### Searching among films with (010) faces that contain nitrogen for a chosen minimum direct gap

Which of 11 films with (010) faces that contain nitrogen has a minimum direct gap of 4.106 eV, within 0.080 eV? We answer this by calculating candidates one by one with r2SCAN in the unnamed plane-wave code. Earlier calculations provide the mean nearest-neighbour distance of each candidate, and we list these values here.

| candidate | crystal structure | film | mean nearest-neighbour distance (Å) |
|---|---|---|---|
| AlGa3PN3(010) | Cm | 5.0 Å | 1.926 |
| YScN2(010) | C2/m | 8.3 Å | 2.185 |
| ScAlIn2N4(010) | Cm | 6.8 Å | 1.954 |
| YGaIn2N4(010) | Cm | 8.9 Å | 2.027 |
| YSc2In2N5(010) | Imm2 | 4.6 Å | 2.243 |
| SrN6(010) | Fddd | 11.5 Å | 1.379 |
| Ba2ZnAsN(010) | P2_1/m | 4.1 Å | 2.182 |
| AlGa4InN6(010) | Cm | 9.8 Å | 1.901 |
| Y2Sc3In5N10(010) | – | 8 Å, Y at the surface | 2.215 |
| AlBN2(010) | Pmc2_1 | 15.1 Å | 1.657 |
| Sc4AlGaN6(010) | C2/m | 9.2 Å | 2.053 |

For films with (010) faces that contain nitrogen, a larger mean nearest-neighbour distance mostly goes with a smaller minimum direct gap, as earlier results show. We use this to choose among the candidates. The first candidate is YScN2(010), and its minimum direct gap comes out as 0.592 eV. Being below the target, this points to a smaller mean nearest-neighbour distance, so we try SrN6(010) at 1.379 Å. It yields 4.061 eV. This crystal is the one we were looking for, found after two runs.